Calculations with PET-MAD-S 1.6 in UPET were used to find the biaxial strain in the (111) plane giving Li2O (antifluorite) an in-plane stress of 2.1 GPa, within 0.4 GPa. No runs were possible between or beyond the listed settings, which were -2, -1, +1 and +2 %.

A first run at +2 % gave 3.9 GPa.

The next setting, -1 %, was chosen on the side indicated by the fact that more stretching needs more tensile stress, as the value so far was too high. It gave -2.2 GPa.

From the last two runs, a linear estimate pointed to about +1.1 %. At +1 %, the nearest setting available, the result was 2.1 GPa.

This was close enough to 2.1 GPa, and the search was closed after three runs.